Using PBE in Quantum ESPRESSO, the thickness of a film with (11-20) faces was adjusted from run to run to bring the surface energy of AlWN2 (P3m1) to 1.225 J/m², within 0.010 J/m². The available settings are limited to 4.5, 6, 7.5 and 9 Å.

A first calculation at 4.5 Å returns 1.514 J/m².

The first run used a setting at one end of the available range, and its value was too high. Only settings on one side therefore remain, and the next is 6 Å, which gives 1.262 J/m².

The last step went in the right direction but not far enough, so the next run is at 9 Å, further on. It gives 1.218 J/m².

This is within the tolerance of the target, so the search ends here.